Finding a chosen transverse speed of sound among crystals of space group I4/mmm

Using LAMMPS 22 Jul 2025 with rigid-ion Morse, the transverse speed of sound is calculated for one of 13 crystals of space group I4/mmm after another, until one comes within 0.1 km/s of 2.7 km/s.

Below is the mean atomic mass of each candidate, known beforehand.

| candidate | mean atomic mass (u) |
|---|---|
| Ba2SrCaSn4O12 | 53.5 |
| Ba2SrCaTi4O12 | 39.3 |
| Ba3Zr2O7 | 58.9 |
| Ca4Ti2SiGeO12 | 27.4 |
| Ba2SnO4 | 65.3 |
| Sr3Al2O6 | 37.5 |
| Sr2SiO4 | 38.2 |
| Ba2ZrO4 | 61.4 |
| Mg4ZnO5 | 24.3 |
| Ba4ZrTiSn2O12 | 55.9 |
| CaZn2O3 | 36.5 |
| Ca4ZnO5 | 30.6 |
| Ba3Sn2O7 | 63.5 |

The choice here is guided by earlier results for crystals of space group I4/mmm, where a higher mean atomic mass has mostly come with a lower transverse speed of sound.

A first calculation for Ca4ZnO5 yields a transverse speed of sound of 4.2 km/s.

Too high. Moving to a higher mean atomic mass, the next choice is Ba3Zr2O7 (58.9 u), which yields 3.3 km/s.

To bring the value down, a crystal with a higher mean atomic mass is needed. Ba3Sn2O7, with a mean atomic mass of 63.5 u, gives 2.9 km/s.

That is too high, so the next candidate has a higher mean atomic mass: Ba2SnO4, with 65.3 u. It gives 2.7 km/s.

This crystal is within the tolerance, and the search is complete.